For CaLi2SiO4 (P3_121), the strain along [0001] under uniaxial stress is varied until the mean nearest-neighbour distance reaches 1.8033 Å within 0.0005 Å. All runs use PBEsol in VASP 6.6.1. The workflow accepts -1.2, 0, +1.2 and +2.4 % as settings and no others.

Starting at 0 %, the run returns 1.8010 Å. The current value is too low. Since stretching a crystal usually moves its atoms apart, the next run uses +1.2 %, which gives 1.8032 Å. The result matches the target 1.8033 Å within the tolerance, so no further runs are needed.